## A crystal with the wanted Debye temperature among crystals of space group P-4m2

This entry follows a search through 14 crystals of space group P-4m2 for a Debye temperature of 702.62 K, within 20.00 K. Each candidate is calculated in turn with PBEsol, using VASP.

For each candidate, the mean atomic mass is already available:

```
candidate   mean atomic mass (u)
Ga3InP4                    55.99
ZrTiNi2Ge2                 66.96
GaTlSb2                   129.41
ZnSnAs2                    83.48
Cu2ICl                     72.36
Ga2AsP                     61.34
NbSi3C4                    28.15
Cu2IBr                     83.47
BeCuS2                     34.17
ScInN2                     46.95
AlIn5P6                    65.58
CsKCdSe2                   88.47
GaAl3N4                    25.84
Zr2AlSb3                   95.79
```

In earlier results for crystals of space group P-4m2, the ones with a higher mean atomic mass have mostly had a lower Debye temperature. We use this to pick the next candidate.

We start with ZrTiNi2Ge2, which gives 463.25 K.

That is too low, so next comes a crystal with a lower mean atomic mass: BeCuS2, at 34.17 u. It gives 418.18 K.

With BeCuS2, the result moved away from the target instead of toward it. The mean atomic mass isn't all that counts, so we go on with the search. Since that is too low, we pick GaAl3N4, whose mean atomic mass is lower at 25.84 u. Its result is 805.34 K.

A straight line through the last two results puts the target at a mean atomic mass of about 28.05 u. Of the crystals left, NbSi3C4 comes nearest (28.15 u) and gives 706.62 K.

This crystal is the one we were after, and the search ends.